Candidates among crystals that contain zirconium for a wanted formation energy

I looked for a formation energy of -0.553 eV/atom, within 0.090 eV/atom, among 9 crystals that contain zirconium. Each candidate was calculated in turn, using r2SCAN in VASP 6.6.1.

These are the mean nearest-neighbour distances from earlier calculations, one per candidate.

| candidate | mean nearest-neighbour distance (Å) |
|---|---|
| ZrPt2Si3 (Pmc2_1) | 2.448 |
| Zr5Sn4 (P6_3/mcm) | 2.923 |
| ZrNiGe2 (P4/nmm) | 2.560 |
| ZrHfCN (Cm) | 2.289 |
| Zr2TiMoSi4 (Pm) | 2.526 |
| ZrHfPb2O6 (R3m) | 2.112 |
| ZrPd4Si (P-6) | 2.594 |
| SrZr2PbO6 (Pmm2) | 2.156 |
| Zr3Hf4N7 (R-3m) | 2.250 |

Earlier results help here. For crystals that contain zirconium, those with a larger mean nearest-neighbour distance mostly show a higher formation energy. So the mean nearest-neighbour distance guides the search. I started with Zr3Hf4N7, which gave -2.001 eV/atom. That is too low, so I picked a crystal with a larger mean nearest-neighbour distance: ZrPd4Si, at 2.594 Å. It gave -0.632 eV/atom. That matches -0.553 eV/atom within the tolerance. This is the one. It took two runs.